**Which of the crystals that contain ruthenium has the maximum zone-centre phonon frequency without LO shift we want?**

Using PET-OMat-S in UPET, I calculate the maximum zone-centre phonon frequency without LO shift of 16 crystals that contain ruthenium one by one until one comes to 389.04 cm⁻¹, within 20.00 cm⁻¹. For each candidate I already have the mean atomic mass, shown in the table below.

| candidate | mean atomic mass (u) |
|---|---|
| CoNiRu2 (R-3m) | 80 |
| CoRu3Si8 (R-3m) | 49 |
| FeRu3 (P6_3/mmc) | 90 |
| Ti2Ta2NiRu5 (P4mm) | 102 |
| MnCo2RuSn2 (P-3m1) | 85 |
| Ga2Ru3Sb2 (C2/m) | 98 |
| Ti2NiRuSi2 (R-3m) | 52 |
| NiPd2RuSi8 (Cm) | 50 |
| Cu5Ru (R-3m) | 70 |
| CoRu7 (Pmmm) | 96 |
| AlRuBi2O6 (Pmm2) | 64 |
| NbRuO4 (Cmmm) | 43 |
| Co2NiRuSi8 (Cm) | 42 |
| Al3RuW (I4mm) | 73 |
| NbAl2Ru3 (Cmmm) | 75 |
| TiRuCN (P3m1) | 44 |

I choose the candidates using a trend from earlier results: among crystals that contain ruthenium, the maximum zone-centre phonon frequency without LO shift is mostly lower where the mean atomic mass is higher.

I start with Ti2Ta2NiRu5. The calculation gives 275.82 cm⁻¹. Too low. The next candidate should have a lower mean atomic mass, so I pick MnCo2RuSn2 (85 u), which gives 220.96 cm⁻¹. This does not follow the rule of thumb: the result for MnCo2RuSn2 is further from the target. So mean atomic mass is not everything, and the search goes on. I need a higher value, so I go to a crystal with a lower mean atomic mass. For AlRuBi2O6, with 64 u, I get 658.75 cm⁻¹. By a straight line through the two latest results, the target should lie at a mean atomic mass near 77 u. The remaining crystal closest to this is NbAl2Ru3 (75 u). Its result is 328.75 cm⁻¹. I draw a straight line through the last two points and read off a mean atomic mass of about 73 u. Among those left, Al3RuW (73 u) is nearest, and I get 398.98 cm⁻¹. This is the crystal I was looking for, so the search ends after five runs.